At what shear strain between [1-100] and [0001] does the band gap of Ga3AsP2 (P3m1) reach 1.260 eV, within 0.010 eV? Calculations with PW91 in GPAW 26.7.0 are used to answer this. Before these calculations, the structures were relaxed with PBEsol. Runs can be performed only at 0, +1.8, +3.6 and +5.4 %.

At +3.6 %, the starting point, the result is 1.094 eV. Since the result is too low and its trend with the setting is not yet known, a further run follows at +1.8 %, with 1.227 eV.

The last step went the right way but not far enough, so the next run is at 0 %, further on. It gives 1.264 eV. That result lies within the tolerance, and the search is complete.